We want the volume per atom of TiWO4 (I-4m2) to equal 11.014 Å³, within 0.050 Å³. The setting we vary is the biaxial strain in the (001) plane. Each run is an rSCAN calculation in VASP 6.6.1. Keep in mind that only a few settings are available. They are -1.5, 0, +1.5 and +3 %.

At +3 %, the first calculation yields 11.458 Å³. The current value is too high. Here the physics helps, since stretching a crystal usually gives it more volume. The next setting is therefore +1.5 %. It gives 11.184 Å³. Draw a straight line through the last two runs. It reaches the target at about +0.6 %. The nearest available setting is 0 %, which gives 10.918 Å³. No setting hits the target this time. The neighbours 0 % and +1.5 % give results on either side of 11.014 Å³. Neither is within the tolerance. The nearer one is 0 %, at 10.918 Å³. If we join the two results with a straight line, it reaches the target at about +0.5 %.